The aim was to find the biaxial strain in the (0001) plane at which the volume per atom of ZrHfSn2S8 (P3m1) reached 22.49 Å³, within 0.04 Å³. This was determined by calculations with PBE+D3(BJ) in GPAW. Runs were possible only at the following settings: -0.8, 0, +0.8 and +1.6 %.

The initial setting was 0 %, for which 22.25 Å³ was obtained. The current value was too low, and because stretching a crystal usually gives it more volume, the search turned to the side this implied. At +0.8 % the result was 22.50 Å³.

This met the target of 22.49 Å³ within the tolerance, and no further runs were made. Exactly 22.49 Å³ would be reached, by interpolation between the runs, at about +0.768 %.